Which strain along [1-100] under uniaxial stress brings the volume per atom of MgZn5O6 (P3m1) to 12.15 Å³, within 0.01 Å³? Calculations with PET-OMat-S+D3(BJ) in UPET 0.3.1 can answer this. Calculations can only be run at the following settings: -3, -1.5, 0, +1.5 and +3 %.

At 0 %, the calculation gives 12.10 Å³. At this point the result is too low. It is known that stretching a crystal usually gives it more volume, so the search moves to +3 %. This gives 12.20 Å³. Linearly, the target would be reached at about +1.5 %. The nearest setting available is +1.5 %, and it yields 12.15 Å³. That is close enough to the target of 12.15 Å³, and the search concludes after three runs.